## Setting the pressure to obtain a given mean nearest-neighbour distance for Pd2Pt2Si3Ge (Pm)

To find where the mean nearest-neighbour distance of Pd2Pt2Si3Ge (Pm) equals 2.4321 Å within 0.0020 Å, we vary the pressure and calculate each setting with PBEsol in GPAW 26.7.0. We compute this quantity only at 0, 5, 10, 15 and 20 GPa.

The first run, at 10 GPa, gives 2.4167 Å.

Because pressure usually brings the atoms closer together and the present value is too low, we choose 5 GPa as the next setting. It gives 2.4274 Å.

Since the step points in the right direction but is too small, the next run is at 0 GPa. It yields 2.4391 Å.

The neighbouring settings 0 GPa and 5 GPa bracket the target of 2.4321 Å, yet both results lie outside the tolerance. Setting 5 GPa comes closest at 2.4274 Å. Linear interpolation between the two places the target near 3.0 GPa.